**Finding a target effective hole mass among crystals that contain bismuth**

There are 14 crystals that contain bismuth to choose from, and the goal is an effective hole mass of 0.509 mₑ within 0.050 mₑ. Candidates are calculated in turn with PBE+D3(BJ) in VASP 6.6.1.

The table lists the band gap for each candidate, as obtained in earlier calculations.

| candidate | structure | band gap (eV) |
|---|---|---|
| Bi4Se3SCl4 | Pm | 1.697 |
| BiSb3S6 | Cm | 0.315 |
| ScBi2SbSe6 | R3m | 0.429 |
| Ta2BiPS4O4 | Cm | 2.141 |
| BiSbSe2Br2 | P2_1/m | 1.236 |
| Bi3SbTe3Se3 | Pm | 0.345 |
| Sc2Bi2Te3S3 | Cm | 0.810 |
| YBi2SbS6 | Cm | 0.987 |
| Bi2S3 | Pnma | 1.212 |
| BiSbSe2I2 | Pmn2_1 | 1.347 |
| Bi2SeS2 | Pm | 0.487 |
| Bi2S2BrCl | Pmn2_1 | 1.857 |
| Li2Bi2SO3 | Imm2 | 1.421 |
| BiSb3S4Br4 | Pm | 1.593 |

For crystals that contain bismuth, earlier results link a larger band gap to a larger effective hole mass in most cases. This is used to pick the next candidate.

1. The search begins with Bi2S3, which gives 1.551 mₑ.
2. That is too high, so the next pick has a smaller band gap: BiSb3S6, with 0.315 eV. It gives 0.354 mₑ.
3. Linearly, the last two results point to a band gap near 0.431 eV. The next candidate is ScBi2SbSe6, whose band gap of 0.429 eV is nearest, and it gives 0.282 mₑ.
4. This run on ScBi2SbSe6 did not follow the expected trend, so the band gap is not the only thing that counts. The search continues. To bring the value up, the next candidate has a larger band gap: Bi2SeS2 (0.487 eV). The result is 0.288 mₑ.
5. Too low. The next candidate is Sc2Bi2Te3S3, whose band gap is larger at 0.810 eV, and it gives 0.493 mₑ.

The value is acceptably close to 0.509 mₑ, which makes this crystal the answer.